The aim is to find, among 12 crystals that contain silicon, one whose minimum direct gap equals 3.71 eV within 0.10 eV. Candidates are calculated one at a time with r2SCAN, using the unnamed code. Earlier calculations give the formation energy for every candidate, as listed in the following table.

```
candidate                  formation energy (eV/atom)
Si4GeC5 (P3m1)                                  -0.21
SiPbO3 (cubic perovskite)                       -1.96
HfSiO4 (F-43m)                                  -3.23
SiGeO4 (F-43m)                                  -2.30
SiGe2C3 (P3m1)                                   0.10
Si4SnC5 (P3m1)                                  -0.02
TiSiO4 (F-43m)                                  -3.09
Si3Ge2SnN8 (Cc)                                 -0.62
SiPbO4 (F-43m)                                  -1.62
ZrSi3Ge2N8 (Cc)                                 -0.90
SrSiO3 (cubic perovskite)                       -2.99
HfSi3Ge2N8 (Cc)                                 -0.92
```

Among crystals that contain silicon, a higher formation energy mostly goes with a smaller minimum direct gap, according to earlier results. The search uses this trend.

We start with HfSiO4, which gives 5.35 eV. This is above the target, so a crystal with a higher formation energy is next: SiPbO4, with -1.62 eV/atom. It gives 1.63 eV. Drawing a straight line through the last two points gives a formation energy of about -2.52 eV/atom for the target. SiGeO4, with -2.30 eV/atom, is the nearest of those left and gives 5.13 eV. The linear estimate from the last two results places the target near a formation energy of -2.02 eV/atom. The closest remaining candidate is SiPbO3, at -1.96 eV/atom, which yields 3.75 eV. This crystal meets the target, and no further candidates are examined.